We want to find the biaxial strain in the (100) plane at which Li2TaNbO6 (Amm2) has a band gap of 3.426 eV, within 0.008 eV. The runs are done with PBEsol in GPAW. We did not relax the structures again, since they had already been relaxed with PBE. Keep in mind that calculations are available only at 0, +1.5, +3 and +4.5 %, so the answer has to be one of these settings.

At 0 %, the first calculation yields 3.328 eV.

A value that is too low at an extreme setting leaves only one direction open. Accordingly, +3 % was examined next, and it gave 3.406 eV.

We moved in the right direction but fell short, so the next run is at +4.5 %, further on. It gives 3.444 eV.

The search ends without a match. The neighbouring settings +3 % and +4.5 % give results on either side of 3.426 eV, and both fall outside the tolerance. Of the two, +4.5 % comes closest, at 3.444 eV. Interpolating linearly between them puts the target at about +3.8 %.